The biaxial strain in the (010) plane at which the band gap of ZnHgS2 (Cm) reaches 2.19 eV within 0.01 eV is sought. It is determined by PBE0@PBE calculations with GPAW. All structures had been relaxed with r2SCAN before the values were calculated. Runs are restricted to -1.5, -0.75, 0, +0.75 and +1.5 %, and no other settings can be used.

The first run, at 0 %, gives 2.13 eV. Too low. A second run at −1.5 % is needed to establish the direction and gives 2.24 eV. A straight line through the last two runs reaches the target at about −0.82 %. The nearest available setting is −0.75 %, which gives 2.19 eV. The target of 2.19 eV is thus met within the tolerance, and the search is concluded after three runs.